# Finding a suitable minimum direct gap among crystals that contain magnesium

Among 11 crystals that contain magnesium, the aim was to find one with a minimum direct gap of 2.57 eV, within 0.10 eV. Each candidate was calculated separately with optB88-vdW in VASP. For the geometry, structures that had previously been relaxed with PBEsol were used. Before the search began, the mean atomic mass of each candidate was known. It is given below.

<table>
<tr><th>candidate</th><th>structure</th><th>mean atomic mass (u)</th></tr>
<tr><td>MgZn2O3</td><td>Immm</td><td>34</td></tr>
<tr><td>MgPbSeS</td><td>R3m</td><td>86</td></tr>
<tr><td>Mg5Zn3Se8</td><td>R3m</td><td>59</td></tr>
<tr><td>MgTiO3</td><td>R-3c</td><td>24</td></tr>
<tr><td>Mg5Zn3O8</td><td>R3m</td><td>28</td></tr>
<tr><td>Mg3Te2S</td><td>P-3m1</td><td>60</td></tr>
<tr><td>MgGePN</td><td>P3m1</td><td>35</td></tr>
<tr><td>MgSnO3</td><td>R-3</td><td>38</td></tr>
<tr><td>MgCu2SnS4</td><td>I-4</td><td>50</td></tr>
<tr><td>Mg2Cd2SO3</td><td>P4/mmm</td><td>44</td></tr>
<tr><td>MgZnO2</td><td>R-3m</td><td>30</td></tr>
</table>

The choice was guided by earlier results for crystals that contain magnesium, in which a higher mean atomic mass was mostly found together with a smaller minimum direct gap. The first candidate was Mg2Cd2SO3, with a calculated minimum direct gap of 1.64 eV. This was too low, so a crystal with a lower mean atomic mass was chosen next: Mg5Zn3O8, whose mean atomic mass was 28 u. It gave 2.56 eV. This crystal was therefore the one sought, found after two runs.